The band gap of Ti2SiPbO8 (P3m1) as a function of pressure: work so far

Using PBEsol in Quantum ESPRESSO, we search for the pressure that brings the band gap of Ti2SiPbO8 (P3m1) to 1.92 eV, accepting any result within 0.02 eV. Only the settings 0, 1, 2, 3 and 4 GPa are available for runs.

At 0 GPa, the starting point, the result is 1.61 eV. The first run already used the setting at the end of the range, and its value came out too low. Only settings on one side remain, so the next run used 1 GPa, which gave 1.72 eV. A linear estimate from the two most recent runs gives about 2.8 GPa. The nearest available setting is 3 GPa, which yields 1.92 eV. The value is within the tolerance, and we stopped the search at this point, after three runs in total.